Finding the strain along [0001] under uniaxial stress that gives Mg8SeS7 (P3m1) a chosen transverse strain

The question here is at which strain along [0001] under uniaxial stress the transverse strain of Mg8SeS7 (P3m1) reaches −0.14 %, to within 0.03 %. We answer it with PET-OMat-S calculations in UPET. Keep in mind that the search is limited to the settings -1, -0.5, +0.5 and +1 %, because runs can only be carried out at these.

We begin at +1 % and obtain −0.28 %. The result so far is too low. Since a crystal that is stretched in one direction usually shrinks across it, the next setting should lie on the side that corrects this, so we ran +0.5 %, which gave −0.14 %. That is close enough to the target of −0.14 %, and no further runs were needed. In total the search took two runs.